Finding a crystal with a chosen minimum optical phonon frequency among crystals of space group P3m1

Among 14 crystals of space group P3m1, we search for one with a minimum optical phonon frequency of 44 cm⁻¹ within 5 cm⁻¹, calculating each candidate separately with PBEsol in GPAW 26.7.0. Earlier calculations give the following values of mean nearest-neighbour distance for the candidates.

<table>
<tr><th>candidate</th><th>mean nearest-neighbour distance (Å)</th></tr>
<tr><td>InAlN2</td><td>1.9556</td></tr>
<tr><td>Cu2ICl</td><td>2.3744</td></tr>
<tr><td>YScAlN3</td><td>2.2091</td></tr>
<tr><td>Mg3Zn3Se2S4</td><td>2.3915</td></tr>
<tr><td>Cd3Hg3Se5S</td><td>2.6181</td></tr>
<tr><td>TaVC</td><td>2.0824</td></tr>
<tr><td>Si2GeC</td><td>2.0507</td></tr>
<tr><td>BaBeTe2</td><td>2.6626</td></tr>
<tr><td>CdSnP2</td><td>2.5007</td></tr>
<tr><td>Zn2BeSeS2</td><td>2.2321</td></tr>
<tr><td>CaZnHgS3</td><td>2.4562</td></tr>
<tr><td>LiGaTe2</td><td>2.7611</td></tr>
<tr><td>AlBN2</td><td>1.6415</td></tr>
<tr><td>ScAuSe2</td><td>2.5898</td></tr>
</table>

Earlier results for crystals of space group P3m1 show that those with a larger mean nearest-neighbour distance mostly have a lower minimum optical phonon frequency. This was used to guide the choice of the next candidate. The first candidate is YScAlN3, and its minimum optical phonon frequency comes out as 147 cm⁻¹. This is too high, so a crystal with a larger mean nearest-neighbour distance is next: LiGaTe2, whose mean nearest-neighbour distance is 2.7611 Å. It gives 32 cm⁻¹. From a straight line through the last two results, the target should lie at a mean nearest-neighbour distance of about 2.7035 Å. BaBeTe2, at 2.6626 Å, is the nearest of those left and gives 18 cm⁻¹. The result of BaBeTe2 goes against the rule of thumb and lies further from the target, so the mean nearest-neighbour distance does not explain everything. The search continues. Since the value is too low, the next candidate is CdSnP2, with a smaller mean nearest-neighbour distance of 2.5007 Å. Its result is 44 cm⁻¹. This crystal meets the target within the tolerance, which ended the search after four runs.